# Biaxial strain in the (001) plane and the strain normal to the plane of AlGaIn2P4 (P-4m2)

This section asks one question. What biaxial strain in the (001) plane gives AlGaIn2P4 (P-4m2) a strain normal to the plane of 0.994 %, within 0.100 %? Runs with r2SCAN in VASP settle it. The available settings are -1, -0.5, +0.5 and +1 %. No others can be used.

A first run at +1 % gives -1.009 %.

The value so far is too low. It is known that a crystal that is stretched in a plane usually gets thinner across it. The next run therefore used -0.5 % and gave 0.516 %.

By a linear estimate from the last two runs, the target lies near -0.97 %. The closest setting is -1 %. Its result is 1.018 %.

This meets the target of 0.994 % within the tolerance. The search ends after three runs.